**Determination of the biaxial strain in the (0001) plane that gave GaN (wurtzite) the wanted minimum direct gap**

At which biaxial strain in the (0001) plane does the minimum direct gap of GaN (wurtzite) come to 1.742 eV, within 0.020 eV? LDA calculations in GPAW were used to find out. The available runs covered 0, +1, +2 and +3 %, and nothing in between or beyond.

At 0 %, the initial run yielded 2.012 eV. The search started from an end setting, where the value was found to be too high. This left settings on one side only. +1 % followed and yielded 1.892 eV. A straight line through the last two runs reached the target at about +2.2 %. The nearest available setting was +2 %, which gave 1.742 eV. This satisfied the target value, 1.742 eV, within the tolerance. The search was stopped after three runs.